For Co3Ir (Cmmm), the share of Co replaced by Zn is changed until the lattice parameter a is 5.1272 Å, within 0.0010 Å. All runs are done with CHGNet 0.3.0 in the chgnet package. Only the values 0, 4.17, 8.33 and 16.67 % can be sampled in the calculations.

The starting point is 8.33 %. It gives 5.1179 Å. The value is too low. A second run, at 4.17 %, is needed to see which way to go. It gives 5.1066 Å. That step went the wrong way. Turning back, the run at 16.67 % gives 5.1274 Å. The value is within the tolerance. No further runs are needed. The search took three runs.